Problem: at which biaxial strain in the (001) plane does the mean nearest-neighbour distance of Cu12As4S13 (I-43m) reach 2.223 Å, within 0.001 Å? I answer this with PET-OMAD-S calculations in UPET 0.3.1. Runs are only possible at -1, 0, +1 and +2 %.

The first run, at 0 %, gives 2.227 Å. The result is too high. I know that stretching a crystal usually moves its atoms apart, so the next setting is -1 %. It gives 2.223 Å. With this I have met the target of 2.223 Å after two runs.